The question is at which strain along the line at right angles to a shortest lattice vector under uniaxial stress the band gap of WMoSe4 (single layer) reaches 1.440 eV, within 0.004 eV. Calculations with WC in Quantum ESPRESSO answer it. All structures were first relaxed with PBE and then used for these calculations. Calculations are available only at 0, +0.75, +1.5 and +2.25 %, so the answer must be chosen from these settings.

At 0 %, the starting point, the result is 1.472 eV.

A value above the target at the extreme first setting leaves only the settings on one side. Of these, +0.75 % comes next and yields 1.442 eV.

With this result inside the tolerance, the search stops.